Which of 9 crystals of space group P-3m1 that contain oxygen has a band gap of 4.08 eV, within 0.20 eV? The band gap is calculated for one candidate at a time with r2SCAN in the unnamed code.

Each candidate is listed below with its mean atomic mass, which is already known.

\begin{tabular}{lr}
\hline
candidate & mean atomic mass (u) \\
\hline
Tl3O2 & 129.03 \\
KScMo2O8 & 33.66 \\
Ga2O3 & 37.49 \\
La2O3 & 65.16 \\
Mg5H2O6 & 16.89 \\
NiO2 & 30.23 \\
RbAlMo2O8 & 36.03 \\
Sn3O2 & 77.63 \\
In2O3 & 55.53 \\
\hline
\end{tabular}

Within crystals of space group P-3m1 that contain oxygen, the band gap is mostly smaller where the mean atomic mass is higher. Earlier results show this trend. It guides which candidate comes next.

The first run is for Mg5H2O6. Its band gap is 5.01 eV. This is too high. A crystal with a higher mean atomic mass is next: KScMo2O8, with 33.66 u. It gives 4.11 eV. This crystal is the one sought. The search ends.